A target electron affinity among films that contain selenium

The question now is which of 10 films that contain selenium has an electron affinity of 3.36 eV, to within 0.06 eV. I calculate the electron affinity with HSE06@PBE in GPAW 26.7.0, one candidate at a time. These values rest on structures that had already been relaxed, using PBE rather than the present method.

Here is the band gap of each candidate, as found in earlier calculations.

\begin{tabular}{lrrr}
\hline
candidate & crystal structure & film & band gap (eV) \\
\hline
BeCd2Se2S(010) & Imm2 & 6.1 Å & 2.17 \\
SnPbTeSe(11-20) & R3m & 6.7 Å & 0.83 \\
GeSe2(110) & I-42d & 6.4 Å & 2.13 \\
Pb3TeSe2(100) & Immm & 8.9 Å & 1.28 \\
Bi2SeO2(101) & I4/mmm & 3.7 Å & 2.42 \\
SrSnSe2(11-20) & R-3m & 8.8 Å & 2.12 \\
NaBiSe2(001) & Fd-3m & 9.1 Å & 1.85 \\
CaSeO3(110) & Pnma & 7.8 Å & 5.57 \\
GeSn2Te2Se(010) & P2\_1/m & 4.3 Å & 1.26 \\
ZnBeSe2(11-20) & P3m1 & 5.8 Å & 3.40 \\
\hline
\end{tabular}

Earlier results for films that contain selenium show that those with a larger band gap mostly have a smaller electron affinity. I use this to guide my choice.

Starting with SnPbTeSe(11-20), I get 3.88 eV. Too high, then. I move to NaBiSe2(001), whose band gap is larger at 1.85 eV, and get 3.37 eV. This is close enough to the target of 3.36 eV, so I stop here with this crystal after two runs.